## BP (wurtzite): adjusting the pressure to match a given density

In this exercise we ask at which pressure the density of BP (wurtzite) reaches 3.095 g/cm³, within 0.005 g/cm³. We answer it with PBEsol calculations in ABINIT. Keep in mind that results can be obtained for 0, 1.5, 3 and 6 GPa only, so those are the settings we can check.

Run one is at 1.5 GPa and yields 3.022 g/cm³. With the result too low, we use a piece of physics: pressure raises the density. That puts the next setting at 3 GPa, and the calculation gives 3.047 g/cm³. A straight line through the last two runs reaches the target at about 5.9 GPa. The nearest available setting is 6 GPa, and it gives 3.097 g/cm³. The result falls within the tolerance, so the search is finished after three runs.

For reference, here are all the runs from this exercise, in the order they were carried out.

| pressure (GPa) | density (g/cm³) |
|---|---|
| 1.5 | 3.022 |
| 3 | 3.047 |
| 6 | 3.097 |